The volume per atom of Al (fcc) was to be brought to 13.65 Å³, within 0.10 Å³, by choice of the pressure. The runs used PBEsol in the unnamed code. Runs were possible only at the following settings: 0, 5, 10, 15 and 20 GPa.

A first run at 0 GPa gave 16.17 Å³.

The value so far was too high. Since pressure lowers the volume per atom, the next run used 5 GPa, which gave 15.33 Å³.

A straight line through the last two runs reached the target at about 15.0 GPa. The nearest setting available, 15 GPa, gave 14.15 Å³.

From the last two runs, a linear estimate pointed to about 19.2 GPa. At 20 GPa, the nearest setting available, the result was 13.69 Å³.

With this the target was reached within the tolerance. The search took four runs in total.